# Finding the thickness of a hydrogen-capped film with (110) faces that gives Si (diamond) a chosen ionisation energy

The aim is to find the thickness of a hydrogen-capped film with (110) faces at which Si (diamond) has an ionisation energy of 5.121 eV, within 0.020 eV. The runs were made with HSE06@PBE in GPAW. All structures used here had first been relaxed with PBEsol. Runs are possible at 3.8, 5.8, 7.7 and 9.6 Å, and not at any setting in between.

The search starts at 3.8 Å, with a result of 5.513 eV. The search began at the edge of the available settings, where the result came out too high. This leaves one direction open, and the run with 7.7 Å gives 5.117 eV. The target, 5.121 eV, is reached within the tolerance, so the search ends.